Target: a band gap of 4.031 eV for Li2TaNbO6 (R3), within 0.005 eV. Setting varied: biaxial strain in the (0001) plane. Method: RPBE in GPAW. The structures used here come from an earlier relaxation with PBE. Values are available at 0, +1, +2 and +3 %. Other settings have no entries.

The search begins at +2 %, with a result of 4.083 eV. The result is above the target. A second run at +1 % shows the direction. It gives 4.115 eV. A linear estimate from the last two runs gives about +3.6 %. We run at the nearest setting, +3 %, and get 4.032 eV. The target is met within the tolerance. The search ends after three runs.

Each run described above appears in the table below, in order.

| strain (%) | band gap (eV) |
|---|---|
| 2 | 4.083 |
| 1 | 4.115 |
| 3 | 4.032 |